Progress on finding the biaxial strain in the (110) plane that gives SrTiO3 (I4/mcm) the wanted density

Our aim was to locate the biaxial strain in the (110) plane at which SrTiO3 (I4/mcm) has a density of 5.120 g/cm³, allowing a deviation of 0.010 g/cm³, and we did this through a series of HSE06 calculations in VASP. The calculations could only be carried out at -0.75, 0, +0.75 and +1.5 %, so the answer has to be read from these settings.

The first run, at -0.75 %, gave 5.199 g/cm³. The value obtained so far was too high, and since stretching a crystal usually lowers its density, the search moved to 0 %, which gave 5.147 g/cm³. The direction was right but the step was too small, so the following run went further, to +0.75 %, where we found 5.095 g/cm³. With the neighbouring settings 0 % and +0.75 % bracketing the target of 5.120 g/cm³ but neither result within the tolerance, the search concluded without success. Of the two, +0.75 % came nearest, at 5.095 g/cm³. Linear interpolation between them gives an estimate of about +0.39 %.